**Finding the pressure that sets the density of MnI2 (CdI2 type)**

At which pressure does the density of MnI2 (CdI2 type) reach 6.162 g/cm³, within 0.060 g/cm³? We answer this with rev-vdW-DF2 calculations in VASP 6.6.1. The available settings are 0, 2, 4, 6 and 8 GPa. No other settings can be run.

First run: 0 GPa, giving 5.197 g/cm³. So far the result is too low. We know that pressure raises the density. This points to 4 GPa, which gives 5.937 g/cm³.

From the last two runs, a straight line hits the target at roughly 5.2 GPa. At 6 GPa, the closest setting, the result is 6.190 g/cm³. That is close enough to 6.162 g/cm³. The search stops after three runs.